Candidates: 14 crystals that contain aluminium. The Young's modulus of each is calculated in turn with PBE in the unnamed plane-wave code until one reaches 53.3 GPa within 8.0 GPa.

Candidate formation energies from earlier calculations are tabulated below.

| candidate | structure | formation energy (eV/atom) |
|---|---|---|
| Y2Al2GaInN6 | P1 | -0.961 |
| YAlO3 | R32 | -3.076 |
| Al2GaSb2As | Imm2 | -0.234 |
| AlCuSiSe4 | I-4 | -0.537 |
| AlGaAg2S4 | I-4 | -0.646 |
| Al4In4SbAs3P4 | R3m | -0.338 |
| TaNbAl2Pb4O12 | I4/mmm | -2.144 |
| AlInO3 | C2/m | -2.238 |
| Y2ScAlN4 | I4/mmm | -1.342 |
| AlGa3SbAs2P | Cm | -0.313 |
| K2NaAlAs2 | Ibam | -0.578 |
| Sr4AlSbO8 | C2/m | -2.564 |
| Al3GaIn2Sb6 | P3m1 | -0.125 |
| AlGa2SbAs2 | Pm | -0.297 |

The choice of candidate follows a trend seen in earlier results for crystals that contain aluminium. There, a higher formation energy mostly comes with a lower Young's modulus. The search starts with AlInO3, which gives 168.7 GPa. The last value is too high. Moving to a higher formation energy, the next candidate is Y2Al2GaInN6, with -0.961 eV/atom. It gives 155.1 GPa. To bring the value down, a crystal with a higher formation energy is taken: Al3GaIn2Sb6, at -0.125 eV/atom. Its result is 60.7 GPa. This crystal is the one sought. The search is complete.